Goal of this search: a mean nearest-neighbour distance of 2.4539 Å for ReWSe2S2 (P-6m2), with a tolerance of 0.0008 Å. The setting varied is pressure. Calculations use PBE+D3(BJ) in GPAW. For this search, the available settings are 0, 2, 4 and 6 GPa. Values in between cannot be calculated.

At 6 GPa, the first run gives 2.4440 Å. Our value is too low. Because pressure usually brings the atoms closer together, the search moves toward 2 GPa. That run gives 2.4541 Å. It meets the tolerance. In total the search took two runs.